### TaVN2 (P-6m2): pressure required for a specified lattice parameter a

Calculations with SCAN in VASP 6.6.1 are used to find the pressure at which TaVN2 (P-6m2) has a lattice parameter a of 2.8416 Å, within 0.0020 Å. Calculations can be performed at 0, 3, 6 and 12 GPa only.

The first run, at 0 GPa, gives 2.8451 Å. The result is too high, and because pressure usually shortens the lattice parameters, the search moves to 3 GPa. This run gives 2.8363 Å. Between 0 GPa and 3 GPa the result passes the target of 2.8416 Å, but both values stay outside the tolerance and no further setting is available. The best result is 2.8451 Å, at 0 GPa. A straight line through the two results reaches the target at about 1.2 GPa.